Which of 12 crystals that contain gallium has an effective electron mass of 0.44 mₑ, within 0.02 mₑ? We calculate the effective electron mass with PBEsol in VASP, one candidate at a time. From earlier calculations we already know the minimum direct gap of every candidate, as the following table shows.

| candidate | structure | minimum direct gap (eV) |
|---|---|---|
| TaGaPt | half-Heusler | 0.990 |
| Sc3Al2GaN6 | Pmm2 | 0.839 |
| Y5Ga2N7 | R3m | 1.192 |
| Al2Ga4SbP5 | Pm | 0.496 |
| CaZrGa2O6 | R32 | 3.470 |
| GaIn2P3 | P3m1 | 0.534 |
| ScAl2GaO6 | P-3m1 | 3.373 |
| Ga5Sb2AsP2 | Cm | 0.333 |
| Ba4AlGa3Si4H4 | P3m1 | 0.963 |
| GaInO3 | R32 | 1.777 |
| AlGaIn2As3P | Cm | 0.455 |
| BaGaBCl2O3 | P6_3/m | 4.288 |

We can use a trend from earlier results for crystals that contain gallium: those with a larger minimum direct gap mostly show a larger effective electron mass.

1. The search begins with GaIn2P3, for which the effective electron mass is 0.07 mₑ.
2. The value is too low. CaZrGa2O6, whose minimum direct gap is larger at 3.470 eV, comes next and gives 0.81 mₑ.
3. From a straight line through the two most recent results, the target corresponds to a minimum direct gap of about 2.002 eV. The closest remaining crystal is GaInO3 (1.777 eV), with a result of 0.18 mₑ.
4. Because the last result is too low, the next choice is ScAl2GaO6, a crystal with a larger minimum direct gap (3.373 eV). It gives 0.43 mₑ.

This crystal meets the target within the tolerance, and no further candidates need to be checked.